Search across 12 crystals of space group Imm2. Target minimum optical phonon frequency: 67.0 cm⁻¹ ± 4.0 cm⁻¹. Each candidate is run with PET-OMAD-S in UPET.

Earlier calculations supply bulk modulus for all candidates, listed below.

| candidate | bulk modulus (GPa) |
|---|---|
| ZnCdHgTe3 | 43.0 |
| LuScInN3 | 194.7 |
| MgZnHgTe3 | 40.7 |
| Al2Ga2InP5 | 76.9 |
| BiSb3Te5Se | 46.9 |
| Al2InAs3 | 62.1 |
| Si4Ge5Sn | 69.7 |
| GaIn4As5 | 54.3 |
| SrTiGa2Pt2 | 95.1 |
| SiGe5Pb4 | 44.7 |
| Ga2BAs2P | 86.5 |
| TiMo3CN | 237.8 |

Guide for the selection: in earlier results for crystals of space group Imm2, bulk moduli and minimum optical phonon frequencies mostly rise together. First candidate: TiMo3CN. Minimum optical phonon frequency: 157.6 cm⁻¹. The result is above target, so SrTiGa2Pt2, with a lower bulk modulus of 95.1 GPa, is next. It gives 64.8 cm⁻¹. 64.8 cm⁻¹ for SrTiGa2Pt2 is within tolerance. Two runs in all.